### Setting the number of layers so that WSeS (P-3m1) has the required band gap

Task: determine the number of layers for which the band gap of WSeS (P-3m1) equals 1.566 eV to within 0.050 eV, using HSE06@PBE calculations in GPAW. The geometries used here come from relaxations with PBE+D3(BJ). Calculations can only be run at the following settings: 1, 2, 3 and 4 layers.

A first calculation at 3 layers yields 1.369 eV. This is too low, and one run does not show which way to go, so a second run is made at 2 layers. It gives 1.571 eV. This falls within the tolerance, which ends the search.